Candidates: 13 films that contain aluminium. Wanted: an electron affinity of 4.31 eV, tolerance 0.09 eV. The electron affinity is computed candidate by candidate with r2SCAN in VASP 6.6.1.

Table of mean nearest-neighbour distances, one per candidate, from earlier calculations:

| candidate | crystal structure | film | mean nearest-neighbour distance (Å) |
|---|---|---|---|
| Al3AsPN(010) | Imm2 | 3.7 Å | 2.075 |
| ScAl2GaO6(10-10) | P-3m1 | 10.9 Å | 1.873 |
| Al2PN(11-20) | P3m1 | 8.6 Å | 1.972 |
| AlP(110) | zinc blende | 9.7 Å | 2.337 |
| GaAlAs2(11-20) | R3m | 10.1 Å | 2.437 |
| ScAlN2(110) | P4/mmm | 10.7 Å | 2.081 |
| AlBN2(11-20) | P3m1 | 5.7 Å | 1.544 |
| AlGa3InP5(11-20) | R3m | 7.8 Å | 2.350 |
| Sc2AlN3(001) | C2/m | 11.8 Å | 2.073 |
| Al2SbAs(11-20) | P3m1 | 12.5 Å | 2.495 |
| AlIn2Sb3(100) | I-4m2 | 6.8 Å | 2.761 |
| AlGa2Sb2As(11-20) | P3m1 | 8.5 Å | 2.545 |
| ZnAlSbTe(11-20) | R3m | 6.5 Å | 2.621 |

The search relies on earlier results for films that contain aluminium. In these, the electron affinity is mostly larger where the mean nearest-neighbour distance is larger.

The first candidate is Al3AsPN(010). Its electron affinity comes out as 3.50 eV. The value is too low, so the search moves to a larger mean nearest-neighbour distance. GaAlAs2(11-20) has 2.437 Å, and its result is 4.29 eV. This is the crystal the search was for. The search ends.